### Searching among crystals of two elements for a prescribed band gap

Calculations with TASK in GPAW are performed on one candidate at a time to find which of 11 crystals of two elements has a band gap of 1.32 eV, within 0.07 eV. The geometries used here had been obtained beforehand by relaxation with r2SCAN+D3(BJ).

For all candidates the mean atomic mass is available beforehand, as given below.

```
candidate  structure  mean atomic mass (u)
HgTe          P3_221                 164.1
BeSe           P-3m1                  44.0
TeI2          rutile                 127.1
InSe            C2/m                  96.9
InSe             R3m                  96.9
ZrS2       CdI2 type                  51.8
BeTe           P-3m1                  68.3
SnS2       CdI2 type                  60.9
HfS2       CdI2 type                  80.9
HgSe          P3_221                 139.8
SeI2          rutile                 110.9
```

The choice of candidates was guided by earlier results for crystals of two elements, according to which those with a higher mean atomic mass mostly show a smaller band gap.

The search is begun with InSe (R3m), giving 1.52 eV.

The value is too high, and SeI2, having a higher mean atomic mass of 110.9 u, is therefore examined. It gives 1.28 eV.

The target of 1.32 eV is reached within the tolerance, and the search was completed after two runs with this crystal.